The aim is to find the share of S replaced by Te at which ZnS (zinc blende) has a volume per atom of 24.2 Å³, within 0.4 Å³. Method: PBEsol in VASP. The available settings are 0, 25, 50, 75 and 100 %, and no others can be run.

The search starts at 50 %, with a result of 23.4 Å³. Too low. One point gives no direction, so the next run is at 75 %, with 25.6 Å³. No available setting reaches 24.2 Å³ within the tolerance. The results for 50 % and 75 %, which are neighbours, enclose it. Of these, 50 % is closer, giving 23.4 Å³. Drawing a straight line between them, the target is met near 59 %.